This page records a search among 11 crystals that contain lead for a formation energy of -2.0057 eV/atom (tolerance 0.1000 eV/atom). Calculations were done one by one with LDA in ABINIT.

From earlier calculations I have the volume per atom for every candidate:

| candidate | structure | volume per atom (Å³) |
|---|---|---|
| ZrTiPb2S2O4 | I4mm | 16.798 |
| CaPbF6 | Fm-3m | 19.134 |
| Hf3PbB | Pm-3m | 18.426 |
| MgPb2SeS2 | P-3m1 | 23.124 |
| PbZrO3 | cubic perovskite | 13.864 |
| Sc3PbB | Pm-3m | 19.173 |
| Pb3TeSeS | P3m1 | 28.204 |
| CaMo2PbO8 | I-4 | 13.139 |
| SrHf2PbO6 | Fm-3m | 13.344 |
| MoPbO4 | I4_1/a | 14.078 |
| SrW2PbO8 | I-4 | 13.938 |

I chose the next candidate using a trend from earlier results for crystals that contain lead: where the volume per atom is larger, the formation energy is mostly higher as well.

1. First candidate: Sc3PbB, with -0.5769 eV/atom.
2. Too high. I moved to CaMo2PbO8, whose volume per atom is smaller at 13.139 Å³, and got -2.4577 eV/atom.
3. The linear estimate from the last two points gives a volume per atom of about 14.589 Å³. Of the remaining crystals, MoPbO4 comes closest at 14.078 Å³, with -2.0705 eV/atom.

MoPbO4 meets the target with -2.0705 eV/atom, after three runs.